Can one of 9 crystals that contain tantalum reach a formation energy of -3.1335 eV/atom? A match within 0.1000 eV/atom counts. We test candidates one after another with HSE06, run in the unnamed plane-wave code.

The mean nearest-neighbour distance of every candidate is already known from earlier calculations. Here they are.

```
candidate            mean nearest-neighbour distance (Å)
LaTaO4 (Cmc2_1)                                     2.02
YTaN2 (P6_3/mmc)                                    2.26
Ta2CuRu (Cmmm)                                      2.74
Ta2Al3Rh (P6_3/mmc)                                 2.61
Ta3NbB4 (Pm-3m)                                     2.29
Ta2Se5 (C2/c)                                       2.42
Ta2Al3Pt (P6_3/mmc)                                 2.63
TiTaSi3Ge (C2)                                      2.55
Ta3Rh (Pm-3n)                                       2.64
```

The choice follows a trend seen in earlier results for crystals that contain tantalum. In these crystals, the formation energy mostly rises with the mean nearest-neighbour distance. A larger mean nearest-neighbour distance usually means a higher formation energy.

The search begins with Ta3NbB4. The calculation gives -0.7671 eV/atom. To bring the value down, we need a smaller mean nearest-neighbour distance. LaTaO4 has 2.02 Å and gives -3.3567 eV/atom. Too low. YTaN2 has a larger mean nearest-neighbour distance, namely 2.26 Å, so it comes next. It gives -1.5602 eV/atom. The search ends here without a match. Going by the results so far and the rule behind the search, the wanted crystal should have a mean nearest-neighbour distance between 2.02 Å and 2.26 Å. None of the untried candidates falls in that range. The closest result came from LaTaO4, at -3.3567 eV/atom.